We have 11 crystals that contain strontium. We want one with a density of states near the Fermi level of 0.245 states/eV per atom, give or take 0.007 states/eV per atom. Each candidate is calculated in turn with r2SCAN+rVV10 in VASP. The geometries come from an earlier relaxation with PBE.

The candidates and their known mean atomic mass:

```
candidate,structure,mean atomic mass (u)
BaSrHfTaO6,F-43m,68.0
SrNbO3,cubic perovskite,45.7
BaSrHfRuO6,F-43m,60.1
SrAu2,P6/mmm,160.5
SrZrGa4Pd4,P4mm,88.3
Ba3SrBi2,Immm,152.9
Sr2NbSnO6,C2/m,48.3
SrCu2Sb2,P-4m2,91.6
Sr2HfNbO6,P4/mmm,54.3
SrSi,Cmcm,57.9
Sr2HfRuO6,C2/m,55.1
```

For crystals that contain strontium, mean atomic mass and density of states near the Fermi level tend to rise together. A higher mean atomic mass mostly means a higher density of states near the Fermi level. This trend steers the search. First candidate: SrCu2Sb2, with a density of states near the Fermi level of 0.366 states/eV per atom. Above the target, so we move to a lower mean atomic mass. SrNbO3 (45.7 u) yields 0.244 states/eV per atom. That crystal meets the target of 0.245 states/eV per atom. The search ends after two runs.